Adjusting pressure in NiPdSiGe (Pm) until the lattice parameter a matches the target

Goal: a lattice parameter a of 5.3772 Å for NiPdSiGe (Pm), within 0.0040 Å, by tuning the pressure. Calculations: PBEsol in VASP. Runs are possible at 0, 3, 6 and 9 GPa and at no other setting.

First setting tried: 0 GPa. Result: 5.4559 Å. Result is too high. From physics, pressure usually shortens the lattice parameters. Next I ran 6 GPa, and it gave 5.4023 Å. Drawing a straight line through the last two points puts the target near 8.8 GPa. At 9 GPa, the nearest available, the result is 5.3778 Å. Good enough: the result is within tolerance, and I made three runs in total.